Target density among crystals that contain tellurium

The question is which of 13 crystals that contain tellurium reaches a density of 7.882 g/cm³, within 0.070 g/cm³. I compute the candidates one by one with MACE-MPA-0 in MACE 0.3.16. The table gives the known mean atomic mass of each candidate.

| candidate | structure | mean atomic mass (u) |
|---|---|---|
| GaIn3Te2S2 | F222 | 91.69 |
| Ge2BiSbTeSe4 | Cm | 102.16 |
| LaBiTe2O | P4/nmm | 123.82 |
| Ge2Bi2Te4Se | Cm | 128.07 |
| ZnCd2Hg2Te5 | R3m | 132.94 |
| Zn2PbTe2Se | Imm2 | 112.02 |
| AlAgTe2 | I-42d | 97.51 |
| CeTe | rock salt | 133.86 |
| Ba3Cu4PbTe8 | I4mm | 118.39 |
| Ga2In2Te3Se | Pmm2 | 103.86 |
| Zn8TeS7 | P3m1 | 54.69 |
| Pb5Te3Se2 | C2/m | 157.67 |
| Zn3CdTe2O2 | P-4m2 | 74.47 |

For crystals that contain tellurium, a higher mean atomic mass has mostly gone with a higher density in earlier results, and this guided my choice. Starting with Ga2In2Te3Se, I obtain a density of 6.286 g/cm³. The last result falls short, so I turn to Pb5Te3Se2, whose mean atomic mass of 157.67 u is higher. This gives 7.840 g/cm³. Pb5Te3Se2 meets the target with 7.840 g/cm³, after two runs.